Among 12 crystals that contain arsenic, we search for a minimum direct gap of 2.494 eV, with a tolerance of 0.100 eV. The minimum direct gap is calculated for one candidate after another, with GLLB-SC in GPAW 26.7.0. The structures used here come from an earlier relaxation with PBE. We already know the mean atomic mass for all candidates. The table shows these values.

```
candidate,mean atomic mass (u)
AlAsO4 (I-4),28
Ga4As3P (Amm2),67
BaSrMg4As4 (P-3m1),62
Mg2AsI (R3m),63
BAs (zinc blende),43
Al4Sb3As (Amm2),69
Ga3As2P (P6_3mc),65
Al2GaAs3 (P3m1),58
AlBAs2 (R3m),47
AlInAsP (R3m),62
Al2AsP (P-4m2),40
Al2AsP (Cm),40
```

Among crystals that contain arsenic, a higher mean atomic mass mostly goes with a smaller minimum direct gap. This is known from earlier results. It guided my choice.

We start with AlAsO4. The result is 7.696 eV.

That value is too high. We move to a higher mean atomic mass and take Ga3As2P, whose mean atomic mass is 65 u. The result is 1.117 eV.

A linear estimate from the last two results gives a mean atomic mass of about 57 u. Al2GaAs3 is the closest of the remaining candidates, with 58 u. It gives 1.679 eV.

The last two results give a linear estimate of about 48 u for the mean atomic mass. Among those left, AlBAs2 is nearest, at 47 u. It gives 0.762 eV.

The result for AlBAs2 moved away from the target. This goes against the rule of thumb. So mean atomic mass is not all that counts. We continue the search. Since the result is too low, we look for a lower mean atomic mass. Al2AsP (P-4m2) has 40 u. Its result is 2.511 eV.

That matches the target of 2.494 eV within the tolerance. The search ends with this crystal.